## The substitution energy of antimony-doped crystals and a search for a set value

We search 16 antimony-doped crystals for a substitution energy of 1.74 eV, allowing 0.10 eV. One candidate at a time is calculated with PBEsol in the unnamed code.

From earlier calculations, the candidates have the following distances to the site's neighbours:

| candidate | crystal structure | defect | mean distance to neighbours (Å) |
|---|---|---|---|
| SiGe2Sn | R3m | Sb-doped, cell of 32 atoms | 2.69 |
| CoSn2 | I4/mcm | Sb-doped, cell of 24 atoms | 3.12 |
| Ti3Ta2Si3 | Ama2 | Sb-doped, cell of 32 atoms | 2.83 |
| Ag2HgSiSe2S2 | C2 | Sb-doped, cell of 32 atoms | 2.56 |
| Nb3Sn | Pm-3n | Sb-doped, cell of 32 atoms | 2.93 |
| InP | wurtzite | Sb-doped, cell of 36 atoms | 2.74 |
| NiSi | P2_13 | Sb-doped, cell of 32 atoms | 2.57 |
| Ir5Sn7 | I4mm | Sb-doped, cell of 36 atoms | 2.99 |
| TiTa2Si2 | P4/mbm | Sb-doped, cell of 30 atoms | 2.71 |
| ZnCu2SiS4 | Pmn2_1 | Sb-doped, cell of 32 atoms | 2.51 |
| Ag4SnBi | F-43m | Sb-doped, cell of 24 atoms | 3.27 |
| Ta2VO6 | P4_2/mnm | Sb-doped, cell of 36 atoms | 2.20 |
| AlCo2Si2 | P-3m1 | Sb-doped, cell of 45 atoms | 2.66 |
| CdSiP2 | I-42d | Sb-doped, cell of 32 atoms | 2.57 |
| SiGe | zinc blende | Sb-doped, cell of 54 atoms | 2.61 |
| Si5Ge7 | C2 | Sb-doped, cell of 36 atoms | 2.62 |

Earlier results for antimony-doped crystals show that those with a larger distance to the site's neighbours mostly have a lower substitution energy. This guides the choice of the next candidate. The first candidate is Sb-doped SiGe2Sn, with a substitution energy of 0.39 eV. The value falls short of the target. A crystal with a smaller distance to the site's neighbours is next, Sb-doped ZnCu2SiS4 with 2.51 Å, and it gives 2.51 eV. This is too high, so the next candidate has a larger distance to the site's neighbours: Sb-doped AlCo2Si2, at 2.66 Å. It gives 1.68 eV. The match is within the tolerance, so the search over crystals is complete.